Among 12 films with (100) faces, one with an ionisation energy within 0.10 eV of 3.54 eV is sought. Calculations with PBE in GPAW are run for one candidate at a time. From earlier calculations, the candidates have the following values of the band gap.

| candidate | crystal structure | film | band gap (eV) |
|---|---|---|---|
| Y2ScInN4(100) | I-4m2 | 12.0 Å | 1.16 |
| BaSrZr2O6(100) | I-42m | 11.8 Å | 3.52 |
| CdBiS2Br(100) | C2/m | 6.6 Å | 0.84 |
| Al2O3(100) | C2/m | 11.6 Å | 4.33 |
| SiGeN2O(100) | P2_1 | 14.5 Å | 2.81 |
| SrSnN2(100) | P4/nmm | 4.0 Å | 0.44 |
| In4SeS5(100) | C2 | 14.6 Å | 0.51 |
| ScTaO4(100) | Cmmm | 13.4 Å | 0.98 |
| AlGa2SbAs2(100) | Imm2 | 4.2 Å | 1.05 |
| Mg2Zn3O5(100) | C2/m | 6.8 Å | 1.33 |
| SiGe(100) | Pnma | 9.8 Å, H-capped | 0.64 |
| AlBiO3(100) | C2/m | 11.8 Å | 2.47 |

The choice of candidates follows a pattern seen in earlier results for films with (100) faces: a larger band gap mostly comes with a higher ionisation energy.

1. For Al2O3(100), the first candidate, the result is 6.93 eV.
2. Since the value is above the target, a candidate with a smaller band gap is chosen: In4SeS5(100), at 0.51 eV. Its result is 5.96 eV.
3. Too high. The search turns to SrSnN2(100), whose band gap of 0.44 eV is smaller, and finds 3.48 eV.

The search ends here, since this crystal meets the target of 3.54 eV.